The question is which pressure gives HfSi2O6 (C222) a volume per atom of 13.3 Å³, within 1.0 Å³. It is answered by calculations with r2SCAN, carried out in VASP 6.6.1. Calculations are available only at the following settings: 0, 5, 10 and 20 GPa.

The search begins at 0 GPa, which gives 16.8 Å³. It is known that pressure lowers the volume per atom. With the current value too high, the next run therefore uses 5 GPa and returns 16.1 Å³. A straight line through the last two runs reaches the target at about 25.0 GPa. The nearest available setting is 20 GPa, which gives 10.3 Å³. A linear estimate based on the last two runs gives about 12.2 GPa. Taking the nearest available setting, 10 GPa, the result is 15.2 Å³. No setting meets the tolerance. The neighbouring settings 10 GPa and 20 GPa give results on either side of the target of 13.3 Å³, but neither is close enough. The nearer is 10 GPa, at 15.2 Å³, and linear interpolation between the two places the target at about 13.9 GPa.